# Films with (100) faces screened for a target ionisation energy

One candidate at a time, vdW-DF-cx calculations in SIESTA 5.4.2 are used to find which of 10 films with (100) faces reaches an ionisation energy of 0.8 eV, to within 0.1 eV. The calculations used structures previously relaxed with PBEsol.

For reference, the band gap of each candidate, known from previous calculations, is tabulated here.

| candidate | crystal structure | film | band gap (eV) |
|---|---|---|---|
| La2Si3N4O3(100) | P-42_1m | 3.9 Å | 2.8 |
| ZrO2(100) | Pca2_1 | 10.5 Å | 3.5 |
| NaZnAs(100) | P4/nmm | 8.2 Å | 0.4 |
| LiAgSe(100) | P2_1 | 8.2 Å | 1.8 |
| MgTaNbO6(100) | P-42_1m | 7.1 Å | 2.7 |
| AlIn4As3P2(100) | I-4m2 | 6.3 Å | 0.4 |
| Zn4CdSe5(100) | I-4m2 | 6.1 Å | 2.0 |
| HfO2(100) | P4_2/nmc | 3.6 Å | 3.9 |
| Sr4BiSb(100) | I4mm | 5.0 Å | 0.3 |
| Ga3AsP2(100) | Cmc2_1 | 11.6 Å | 1.4 |

Among films with (100) faces, earlier results indicate that a larger band gap mostly goes with a higher ionisation energy. The choice of candidates was guided by this.

1. First run, Zn4CdSe5(100): ionisation energy 5.5 eV.
2. Too high. Next is Sr4BiSb(100), whose band gap is smaller (0.3 eV). Result: 0.8 eV.

The crystal sought is therefore this one. No further candidates were examined.